### The minimum direct gap of crystals of space group R-3: looking for a target value

Which of 16 crystals of space group R-3 has a minimum direct gap of 5.2 eV, within 0.2 eV? To find out, the minimum direct gap was calculated for one candidate after another with HSE06@PBE in GPAW. The crystal structures had already been relaxed with PBE before these calculations were done. The mean atomic mass of each candidate is already known and is listed in the table below.

| candidate | mean atomic mass (u) |
|---|---|
| Y6WO12 | 47.86 |
| Si5P6O25 | 20.17 |
| ZnGeCl6 | 43.84 |
| Ba2LaTaO6 | 69.05 |
| Li6MoO6 | 17.97 |
| ZnSnCl6 | 49.60 |
| RbAuC2N2 | 55.75 |
| AlInO3 | 37.96 |
| La2SnPbO6 | 69.97 |
| Ba2TaSbS6 | 76.97 |
| MgSnO3 | 38.20 |
| Al2O3 | 20.39 |
| Tl6SeO6 | 107.79 |
| AlGaBi2O6 | 61.07 |
| Al3InO6 | 29.18 |
| WTeO6 | 50.93 |

In earlier results for crystals of space group R-3, the mean atomic mass and the minimum direct gap mostly move in opposite directions, with a higher mean atomic mass going with a smaller minimum direct gap, and this guided the choice.

The calculation for MgSnO3, the first candidate, gives 4.3 eV. The value is below the target, so the next candidate has a lower mean atomic mass. This is Al3InO6 (29.18 u), which gives 5.3 eV. The result is within the tolerance of the target, which means this is the crystal being looked for. The search took two runs.